We determine at what pressure the lattice parameter a of PbZrO3 (cubic perovskite) comes to 4.123 Å within a tolerance of 0.003 Å. The calculations are carried out with SCAN in VASP 6.6.1. The setup permits computations at 0, 2, 4, 6 and 8 GPa, and no further settings are included in the series.

The search opens with a run at 0 GPa, which gives 4.155 Å.

As the current result is too high and pressure usually shortens the lattice parameters, the search continues on the side this indicates, with 4 GPa. That run gives 4.124 Å.

That is close enough to the target, so the search stops at this point, having taken two runs.